This search finds the strain along [010] under uniaxial stress that brings the density of TaGa (Cmmm) to 12.49 g/cm³, with a tolerance of 0.01 g/cm³. All runs were done with PBE in VASP. For this question, the choice is limited to -3, -1.5, 0, +1.5 and +3 %, since those are the only settings at which runs are possible.

The first run, at 0 %, gives 12.42 g/cm³. At this point the result is too low. It is known that stretching a crystal usually lowers its density. Following that, the next run uses -1.5 %, and the value there is 12.48 g/cm³. That result is close enough to the target, and the search ends.